We want to know the biaxial strain in the (0001) plane at which Ta4V6SiGe (P-3m1) has a density of states near the Fermi level of 0.98 states/eV per atom, to within 0.01 states/eV per atom. The runs below were done with SCAN in VASP 6.6.1. The atomic positions and cell shapes were taken from a prior relaxation with r2SCAN. Results can be looked up for the settings -1, 0, +1 and +2 %, but not for any intermediate setting.

Starting at 0 %, we obtain 1.02 states/eV per atom.

This value is too high. With only one run we cannot tell in which direction to move, so we try -1 % next and get 0.97 states/eV per atom.

This is within the tolerance, so the search stops here.

Between the runs, the value should pass exactly 0.98 states/eV per atom at about -0.80 %, judging by interpolation.